**Finding the number of layers at which WSeS (R3m) has a desired band gap**

To establish the number of layers at which the band gap of WSeS (R3m) equaled 1.8 eV to within 0.1 eV, a series of PBE+D3(BJ) calculations was run in GPAW. Only the settings 1, 2, 3 and 5 layers were available for the calculations.

We started at 3 layers and obtained 0.5 eV.

The first value was too low. To find the direction of change, a run at 5 layers was added, yielding 0.0 eV.

The result moved further from the target, and the search turned to the other side, at 2 layers, which gave 1.1 eV.

Continuing in the same direction beyond the last setting, a run at 1 layer gave 1.8 eV.

The result was accordingly accepted as matching the target of 1.8 eV, and the search was stopped.